Among 8 crystals of space group C222, one is sought whose bulk modulus equals 100.3 GPa within 4.0 GPa. The candidates are calculated one after the other with rigid-ion Morse in LAMMPS 22 Jul 2025. The table below lists the volume per atom of each candidate, as obtained in earlier calculations.

| candidate | volume per atom (Å³) |
|---|---|
| Zr2GeO6 | 23.800 |
| Zr3TiO8 | 13.554 |
| Ti2GeO6 | 18.474 |
| Ti3SnO8 | 11.865 |
| ZrGe2SnO8 | 11.995 |
| ZrTi3O8 | 12.146 |
| Ti2SnO6 | 20.707 |
| Zr2TiSnO8 | 13.330 |

The choice is guided by earlier results for crystals of space group C222: where the volume per atom is larger, the bulk modulus mostly takes a smaller value.

For ZrTi3O8, the first candidate, the calculation gives 190.0 GPa. To lower the result, the search moves to a larger volume per atom: Ti2SnO6, with 20.707 Å³, gives 83.4 GPa. A straight line through the last two results puts the target at a volume per atom of about 19.350 Å³. Of the crystals left, Ti2GeO6 comes nearest, with 18.474 Å³. It gives 97.8 GPa. The result matches the target of 100.3 GPa within the tolerance, so this crystal is the one looked for, found after three runs.